Selecting from crystals that contain germanium by density

Among 15 crystals that contain germanium, we look for one with a density of 2.908 g/cm³ within 0.090 g/cm³. rev-vdW-DF2 calculations in Quantum ESPRESSO handle one candidate after the other.

We already know the mean atomic mass of every candidate, as the following table shows.

| candidate | structure | mean atomic mass (u) |
|---|---|---|
| GeSb4Te7 | P-3m1 | 121.07 |
| Ge2O3 | R-3 | 38.65 |
| Ge4Te2SeS | P1 | 82.09 |
| ZrCuGe2O5 | P3m1 | 42.22 |
| Ge2Sb4Te5Se3 | Cm | 107.66 |
| Sc2GeTe4 | R-3m | 96.13 |
| Sc2GeTe3Se | R3m | 89.19 |
| NbSi4Ge4C | R3m | 50.78 |
| AlGe2SbTe5 | P3m1 | 103.56 |
| GeSnSeS | Pm | 75.59 |
| GeH4 | Cmcm | 15.33 |
| CdGe2I6 | P-3m1 | 113.23 |
| GeS | Pnma | 52.34 |
| GeF2 | P2_12_12_1 | 36.88 |
| TiAlGeN | P-6m2 | 40.37 |

For crystals that contain germanium, earlier results link a higher mean atomic mass to a higher density in most cases, and the choice of the next candidate follows this trend.

The first candidate is ZrCuGe2O5, with a density of 4.712 g/cm³.

Since the value is too high, we move to a lower mean atomic mass and calculate GeH4 (15.33 u), which yields 2.886 g/cm³.

That matches the target of 2.908 g/cm³ within the tolerance, and the search ends after two runs.